This example asks at which pressure the lattice parameter c of Ta3Ru5W2 (P2/m) equals 7.450 Å, to within 0.006 Å. We answer it by calculations in VASP with PBE. Calculations are available only at the following settings: 0, 4, 8, 12 and 16 GPa.

The first run, at 0 GPa, gives 7.547 Å.
The value so far is too high. Since pressure usually shortens the lattice parameters, the next setting should lie on the side this indicates, so we try 8 GPa. It gives 7.479 Å.
From a straight line through the two most recent results, the target lies at about 11.4 GPa. So the next run is at 12 GPa, the nearest available setting. It gives 7.449 Å.
This is within the tolerance of the target, so the search ends here.